Which of 12 films with (110) faces that contain oxygen has a band gap of 4.931 eV, within 0.200 eV? To answer this, the candidates are calculated one at a time with r2SCAN in VASP. Earlier calculations give the mean nearest-neighbour distance for every candidate. They are listed below.

| candidate | crystal structure | film | mean nearest-neighbour distance (Å) |
|---|---|---|---|
| RhO2(110) | rutile | 12.7 Å | 1.9393 |
| HfO2(110) | I4_1/amd | 4.2 Å | 1.9499 |
| ZrO2(110) | I4_1/amd | 5.7 Å | 1.9686 |
| HfSiO4(110) | I4_1/amd | 7.0 Å | 1.7147 |
| V2Zn2O7(110) | C2/m | 10.1 Å | 1.7698 |
| Nb2O5(110) | C2/m | 3.7 Å | 1.8369 |
| TiO2(110) | I4_1/amd | 5.3 Å | 1.8172 |
| SiO2(110) | rutile | 5.9 Å | 1.6936 |
| Ba2MgSO6(110) | Fm-3m | 5.5 Å | 1.9219 |
| K2O(110) | antifluorite | 4.5 Å | 2.5705 |
| TaRhO4(110) | I4_1md | 7.1 Å | 1.9215 |
| LiInO2(110) | I4_1/amd | 4.6 Å | 2.0242 |

Earlier work on films with (110) faces that contain oxygen gives a rule. A larger mean nearest-neighbour distance mostly means a smaller band gap. The search follows this rule.

The search begins with V2Zn2O7(110), which gives 2.698 eV.

The result is too low. The next candidate is SiO2(110), with a smaller mean nearest-neighbour distance of 1.6936 Å. It gives 5.011 eV.

This is the crystal that was looked for. The search ends here.